# A search among crystals of two elements for a chosen shear modulus

Among 15 crystals of two elements, a crystal with a shear modulus of 43.90 GPa, within 4.00 GPa, was sought. Candidates were calculated one after another with AM05 in VASP 6.6.1.

The table below lists the volume per atom of the candidates, as obtained in earlier calculations.

```
candidate     structure  volume per atom (Å³)
WSe3          ReO3 type                 29.21
MgS           rock salt                 17.43
SiGe               R-3m                 21.53
ThNi2       cubic Laves                 15.60
SiGe7             P-43m                 22.76
ScIn3        Cu3Au type                 22.14
LaB6              Pm-3m                 10.06
OsSi          CsCl type                 12.58
ZrOs          CsCl type                 17.05
NbW3              Fm-3m                 15.98
GaN            wurtzite                 11.34
AlCl3              R-3c                 20.53
GaAs        zinc blende                 22.77
WS3           ReO3 type                 24.94
Rb2O       antifluorite                 25.91
```

Earlier results for crystals of two elements showed that those with a larger volume per atom mostly had a lower shear modulus, and this guided the choice of candidates.

1. The first candidate was Rb2O, whose shear modulus came out as 8.75 GPa.
2. The value fell short of the target, and SiGe, whose volume per atom of 21.53 Å³ was smaller, was calculated next. It gave 56.10 GPa.
3. The last two results, joined by a straight line, pointed to a volume per atom of about 22.66 Å³. The nearest remaining candidate, SiGe7 with 22.76 Å³, gave 49.34 GPa.
4. Based on a linear estimate from the last two results, the target corresponded to a volume per atom of about 23.75 Å³. Next came GaAs, the nearest remaining candidate (22.77 Å³), which gave 43.49 GPa.

With this result the crystal being looked for had been found, after four runs.